To find which of 9 crystals of space group Pm has a density of 4.49 g/cm³ within 0.30 g/cm³, candidates are calculated singly with PBEsol in VASP 6.6.1.

For each candidate, the mean atomic mass is known in advance:

| candidate | mean atomic mass (u) |
|---|---|
| Zr2Hf2Si3Ge | 87 |
| Mg8Cd2TeSeS8 | 44 |
| VNi2PtSi4 | 59 |
| CeHf3Si4 | 98 |
| NiPt3Si4 | 95 |
| VNi2Ir3SiGe2 | 102 |
| Co4CuIrWMo | 96 |
| Ge2BiSb3Te8 | 124 |
| LaYCd4Co4As4 | 87 |

Among crystals of space group Pm, a higher mean atomic mass has mostly gone with a higher density in earlier results. The search uses this to pick the next candidate.

The search starts with CeHf3Si4, which gives 9.06 g/cm³.

Too high, so the search moves to a lower mean atomic mass. VNi2PtSi4, with 59 u, gives 7.28 g/cm³.

With the value too high, the next candidate is Mg8Cd2TeSeS8, with a lower mean atomic mass (44 u). It yields 3.02 g/cm³.

Closest result: Mg8Cd2TeSeS8, with 3.02 g/cm³. According to the results and the search rule, the wanted mean atomic mass lies between 44 u and 59 u. None of the untried candidates has a value there.